This search looks for the biaxial strain in the (001) plane that brings the band gap of Sr2ZrO4 (I4/mmm) to 3.26 eV, to within 0.01 eV, using revTPSS in VASP 6.6.1. Because runs can only be performed at 0, +0.8, +1.6 and +2.4 %, the question comes down to choosing among these settings.

A first calculation at +0.8 % yields 3.18 eV. Too low, then. With just one result there is no telling which way to turn, so the search tries +2.4 % next and obtains 3.04 eV. A straight line through the last two runs reaches the target at about -0.11 %. The nearest available setting is 0 %, which gives 3.26 eV. The result sits close enough to the target to count as a hit, and the search finishes after three runs.